## Finding the biaxial strain in the (110) plane that gives ZrO2 (P4_2/nmc) the strain normal to the plane we want

At what biaxial strain in the (110) plane does the strain normal to the plane of ZrO2 (P4_2/nmc) reach 0.6 %, to within 0.1 %? In this example we answer that question with PBE calculations in VASP. Only the following settings are available for the runs: -3, -1.5, +1.5 and +3 %.

The first run, at +1.5 %, gives −0.6 %. With the value currently too low, we can use the fact that a crystal that is stretched in a plane usually gets thinner across it. This points us to −3 %, which gives 1.2 %.

The last two runs define a straight line, which crosses the target near −1.5 %. The closest setting on offer is −1.5 %. It gives 0.6 %. That falls within the tolerance, and the search is complete.